Selection by density among crystals that contain carbon

This section searches 10 crystals that contain carbon for one whose density is 4.716 g/cm³, within 0.400 g/cm³. Each candidate is calculated separately with BLYP in Quantum ESPRESSO 7.5. For each candidate, the mean atomic mass is known in advance. The values are:

| candidate | mean atomic mass (u) |
|---|---|
| VC (P6_3/mmc) | 31.5 |
| Si3C (P-4m2) | 24.1 |
| TaC (WC type) | 96.5 |
| AlC (P6_3/mmc) | 19.5 |
| Ta2CN (P-6m2) | 97.0 |
| Ta3AlC4 (Cmmm) | 77.2 |
| Ta3NbC4 (Cmmm) | 85.5 |
| V2GeC (P6_3/mmc) | 46.6 |
| TiC (rock salt) | 29.9 |
| Nb2CN (Pmm2) | 53.0 |

Previous results for crystals that contain carbon show mean atomic mass and density rising together in most cases, those with a higher mean atomic mass having a higher density. This was used to direct the search.

The search begins with AlC, which gives 2.684 g/cm³. To raise the result, a candidate with a higher mean atomic mass is selected: VC (31.5 u), giving 4.769 g/cm³. This crystal is therefore the one sought.